The pressure is varied until the calculated lattice parameter a of AlGaIn2S6 (P-6m2) comes within 0.003 Å of 3.917 Å. All runs use MACE-MPA-0+D3(BJ) in MACE. No settings other than 0, 1, 2 and 4 GPa are accessible to calculation.

At 1 GPa, the first run yields 3.932 Å.

At this stage the result was too high. It is known that pressure usually shortens the lattice parameters. Accordingly, the search moved to 2 GPa, where the calculated value was 3.919 Å. This result lies within the tolerance, and the search ended.